### Finding the biaxial strain in the (001) plane that gives GeSnO2 (P4/nmm) a desired density

At which biaxial strain in the (001) plane does the density of GeSnO2 (P4/nmm) come to 5.68 g/cm³, within a tolerance of 0.02 g/cm³? To answer this, a series of r2SCAN+rVV10 calculations was run in VASP. Calculations are available only at 0, +1.5, +3 and +4.5 %, so the answer can be given only in terms of these settings.

Starting at +3 %, the first run returns 5.78 g/cm³.

The value obtained so far is too high, and since stretching a crystal usually lowers its density, the next run was placed at +4.5 %, which gave 5.67 g/cm³. This lies within the tolerance of the target, and the search therefore ends here.